At which biaxial strain in the (100) plane does the minimum optical phonon frequency of NbAs (I4_1md) reach 149.4 cm⁻¹? A deviation of 0.4 cm⁻¹ is allowed. The runs use PBEsol in the unnamed code. The settings at which a calculation may be performed are restricted to -2.4, -1.2, 0, +1.2 and +2.4 %.

Start at -1.2 %. The result is 150.8 cm⁻¹. This is too high. One run does not show which way to go. So the second run is at 0 %. It gives 149.7 cm⁻¹. The target is met within the tolerance. That ends the search after two runs.